Finding the biaxial strain in the (001) plane that gives HfO2 (P4_2/nmc) a target volume per atom

At which biaxial strain in the (001) plane does the volume per atom of HfO2 (P4_2/nmc) reach 11.066 Å³, within 0.030 Å³? Calculations with MACE-MPA-0 in MACE answer this. Calculations can be run at -3, -2, -1 and 0 % and at no other settings.

At 0 %, the first calculation gives 11.252 Å³.

With the value too high, the search moves toward −1 % because stretching a crystal usually gives it more volume. That run gives 11.068 Å³.

This meets the target 11.066 Å³ within the tolerance. The search ends here, after two runs.